We want to find the biaxial strain in the (001) plane at which Cd3TeSeS (Imm2) has a volume per atom of 30.688 Å³, allowing a tolerance of 0.030 Å³. The calculations use PBE in VASP. The available settings for this search are -1, 0, +1 and +2 %, so the answer has to be taken from these alone.

We begin at +2 %, which yields 30.841 Å³.

With the value too high, the choice of the next setting follows from the fact that stretching a crystal usually gives it more volume. Accordingly, 0 % is tried next, and it yields 30.517 Å³.

From a straight line through the latest two values, the target falls at roughly +1.1 %. Running the nearest setting, +1 %, gives 30.688 Å³.

Since this matches the target of 30.688 Å³ within the tolerance, no further runs are needed.